For AlMoGe (P3_212), we look for the biaxial strain in the (0001) plane at which the density equals 7.14 g/cm³ to within 0.01 g/cm³. Each run uses CHGNet 0.3.0 in the chgnet package. We can run the calculation at -1.2, 0, +1.2 and +2.4 %, but not at any other setting.

At 0 %, the first result is 7.09 g/cm³.

So far the result is too low. It is known that stretching a crystal usually lowers its density. This points to -1.2 % as the next setting, which yields 7.14 g/cm³.

That meets the target of 7.14 g/cm³ within the tolerance. The search ends after two runs.